Which of 9 crystals of space group P-43m that contain nitrogen has a shear modulus of 65.1 GPa, within 3.0 GPa? We calculate the shear modulus for one candidate at a time, with MACE-MPA-0 in MACE 0.3.16.

The table lists the formation energy of each candidate as obtained in earlier calculations.

```
candidate  formation energy (eV/atom)
Ni4N                            0.219
InB3N4                         -0.145
B4PN3                          -0.522
In3BN4                         -0.011
Al4PN3                         -0.981
Mg4VN4                         -0.452
In4PN3                          0.064
AlIn3N4                        -0.299
Mg4ReN4                        -0.117
```

For crystals of space group P-43m that contain nitrogen, earlier results link a higher formation energy mostly to a lower shear modulus. The next candidate is chosen accordingly.

The first candidate is In4PN3, with a shear modulus of 37.3 GPa. Too low. We move to a lower formation energy and take InB3N4 (-0.145 eV/atom), which gives 99.2 GPa. The last two results, joined by a straight line, point to a formation energy near -0.030 eV/atom. Among those left, In3BN4 at -0.011 eV/atom is closest, and it gives 64.3 GPa. The target of 65.1 GPa is met, and the search ends with this crystal.